Using vdW-DF3-opt1 in Quantum ESPRESSO 7.5, we calculate the volume per atom of 9 crystals that contain molybdenum one after another until one reaches 14.70 Å³ within 0.10 Å³. The table collects the mean atomic mass of the candidates, which we know before starting.

| candidate | mean atomic mass (u) |
|---|---|
| Mo3Si4Ge2 (C2) | 60.6 |
| MoSiGe (P3_212) | 65.6 |
| MoGe2 (P6_222) | 80.4 |
| Ta5Mo3 (P4/mmm) | 149.1 |
| Nb5Mo3 (P4/mmm) | 94.0 |
| Mo3SiGe5 (C2) | 75.5 |
| InMo3 (P4/mmm) | 100.7 |
| MoSi2 (P6_222) | 50.7 |
| MoP2 (Cmc2_1) | 52.6 |

We rely on earlier results for crystals that contain molybdenum, in which a higher mean atomic mass mostly accompanies a larger volume per atom, to select among the candidates. For MoGe2, the first candidate, we obtain a volume per atom of 15.02 Å³. To bring the value down, we select Mo3SiGe5, whose mean atomic mass of 75.5 u is lower, and obtain 14.76 Å³. The result identifies this crystal as the one sought.